Here the task is to find which share of Sb replaced by Bi gives GeSb2Te4 (Cm) a lattice parameter a of 7.384 Å, within 0.006 Å, and rev-vdW-DF2 calculations in VASP 6.6.1 do the work. Now, runs can be done at 0, 25, 50, 75 and 100 %, but not at any other setting.

The first run is at 0 %, and it comes out at 7.366 Å. An extreme setting was tried first, and its value is too low. The search therefore moves to the remaining side, starting with 50 %, which yields 7.433 Å.

A straight line through the last two runs reaches the target at about 13 %. The nearest setting we can use is 25 %, and it gives 7.396 Å. The target of 7.384 Å lies between the results for the neighbouring settings 0 % and 25 %, and since there is nothing available between them and neither result is within the tolerance, no setting meets the target. The closest is 25 %, with 7.396 Å. A straight line between the two would hit the target at about 15 %.